I am looking for the pressure at which the maximum zone-centre phonon frequency without LO shift of FePd (P4/mmm) comes to 268.2 cm⁻¹ (within 1.0 cm⁻¹), using PBEsol in VASP 6.6.1. Runs are possible only at 0, 2.5, 5, 7.5 and 10 GPa, so the answer has to come from these settings.

My first calculation was at 0 GPa. The result is 250.3 cm⁻¹. First run: extreme setting, value too low. Remaining settings lie on one side. Run at 5 GPa gives 264.3 cm⁻¹.

The linear estimate from the last two runs is about 6.4 GPa. At 7.5 GPa, the nearest setting I can use, the result is 270.8 cm⁻¹. Neither 5 GPa nor 7.5 GPa gives a result within the tolerance, although they are neighbouring settings and the target of 268.2 cm⁻¹ lies between their results. The nearest I can get is 7.5 GPa, with 270.8 cm⁻¹. By a straight line between the two results, the target would be reached at about 6.5 GPa.

Below is the full list of my runs up to this point, given in the order I ran them.

```
pressure (GPa),"max. phonon at Γ, no LO shift (cm⁻¹)"
0,250.3
5,264.3
7.5,270.8
```